# Screening of crystals that contain indium for a specified bulk modulus

We sought to identify which of 15 crystals that contain indium has a bulk modulus of 70 GPa, to within 7 GPa, by calculating the bulk modulus of one candidate at a time with PBEsol in Quantum ESPRESSO 7.5. For reference, the previously calculated volume per atom of each candidate is given in the table.

```
candidate           volume per atom (Å³)
GaInAg2O4 (P2/m)                    13.2
AlGaIn2As2P2 (Pm)                   24.0
InTe (Immm)                         28.9
Al2InSb2As (I-4m2)                  28.5
Y3InN4 (Cmmm)                       13.9
InAu3 (Cu3Au type)                  17.9
InAlN2 (P-4m2)                      12.7
Sc3InN4 (I4/mmm)                    11.5
LiIn2Rh (Heusler)                   16.5
AlGaIn2Sb4 (P3m1)                   31.6
ScAlIn2N4 (R3m)                     11.1
In2CdSe4 (I-4)                      28.0
ScInN2 (P4/mmm)                     11.9
Al2InAs2N (I-4m2)                   19.0
Rb2InAgBr6 (Fm-3m)                  32.0
```

For crystals that contain indium, previous calculations indicate that those with a larger volume per atom mostly have a lower bulk modulus, and the next candidate was chosen on this basis.

The first candidate, LiIn2Rh, gave a bulk modulus of 105 GPa. The result lies above the target. The next candidate, Al2InAs2N, has a larger volume per atom (19.0 Å³) and gave 86 GPa. With the result above the target, the search moved to AlGaIn2As2P2, whose volume per atom is larger at 24.0 Å³, and obtained 68 GPa. As the value lies within the tolerance, this is the crystal sought, found after three runs.